We wanted to find the biaxial strain in the (100) plane at which the density of Al2CuRu (P4/mmm) came to 6.80 g/cm³, within 0.01 g/cm³, and answered this with PBE calculations in VASP. Only -3, -2, -1 and 0 % were open to calculation, so the answer had to be chosen from among these values.

We began at 0 % and obtained 6.74 g/cm³. At this stage the value was too low. It is known that stretching a crystal usually lowers its density. The search therefore continued with −1 %, and the result was 6.80 g/cm³. This fell within the tolerance, so the search was complete after two runs.